We look for a crystal among 9 crystals of space group P4/mmm that contain oxygen with a Debye temperature of 538 K. A deviation of up to 7 K is accepted. Each candidate is calculated separately with VASP at the PBEsol level. The table below shows the mean nearest-neighbour distance for each candidate. These values come from earlier calculations.

```
candidate    mean nearest-neighbour distance (Å)
BaZr2PbO6                                  2.250
CsLiNb2O6                                  2.167
BaSrHf2O6                                  2.224
SrZrAl2O6                                  1.978
BaSrTi2O6                                  2.131
LaMgNO                                     2.325
CaFeO2                                     2.034
BaSrZr2O6                                  2.244
Rb4KNaAu2O2                                2.769
```

Earlier results for crystals of space group P4/mmm that contain oxygen show a trend. Those with a larger mean nearest-neighbour distance mostly have a lower Debye temperature. We use this to guide the choice. First up is BaSrTi2O6, with a Debye temperature of 646 K. Above target. The next choice is BaZr2PbO6, with a larger mean nearest-neighbour distance of 2.250 Å. Its result is 476 K. From a linear estimate, the target sits at a mean nearest-neighbour distance of about 2.207 Å. BaSrHf2O6 (2.224 Å) is the closest candidate left. We get 498 K. Too low. We move to a smaller mean nearest-neighbour distance and try CsLiNb2O6 (2.167 Å). The result is 612 K. The mean nearest-neighbour distance range left open by the search is 2.167 Å to 2.224 Å. This range follows from the results so far and the rule used to pick candidates. There are no untried candidates inside it. The search therefore ends here, after four runs. Of the crystals tried, BaSrHf2O6 came closest with 498 K.